**Finding the biaxial strain in the (0001) plane that gives Ni4Si3Ge (R3) a chosen mean nearest-neighbour distance**

Here the task is to find the biaxial strain in the (0001) plane that brings the mean nearest-neighbour distance of Ni4Si3Ge (R3) to 2.3860 Å, with a tolerance of 0.0010 Å. The runs are done with PET-OMat-S in UPET 0.3.1. Runs are possible at -2.4, -1.2, 0, +1.2 and +2.4 %, and at no other settings.

Starting at 0 %, I find 2.3773 Å.

The value so far is too low. Since stretching a crystal usually moves its atoms apart, I move to +2.4 %, which gives 2.3864 Å.

This is near enough to 2.3860 Å, and the search is finished.

Interpolating between the runs, I would expect exactly 2.3860 Å at about +2.29 %.